This section determines the biaxial strain in the (001) plane that brings the in-plane stress of BeO (P4_2/mnm) to 8.0 GPa, to within 0.8 GPa, using PBEsol as implemented in the unnamed plane-wave code. Calculations are available only at the settings -2, -1, +1 and +2 %.

A first calculation at +1 % gives a value of 4.0 GPa.

It is established that more stretching needs more tensile stress. Since the value so far is too low, the search moved to +2 %, where the calculation gave 7.9 GPa. Since this value is within the tolerance of the target value, no further runs are needed.